This search fixes the biaxial strain in the (001) plane for which FeB (Pnma) reaches a density of 7.27 g/cm³, give or take 0.02 g/cm³. Calculations: MACE-MPA-0, MACE. We can run the calculations only at -2, -1, 0, +1 and +2 %.

The run at 0 % gives 7.09 g/cm³. The current value is too low. Because stretching a crystal usually lowers its density, the search continues with -2 % and gets 7.27 g/cm³. This is within the tolerance, so the search stops here.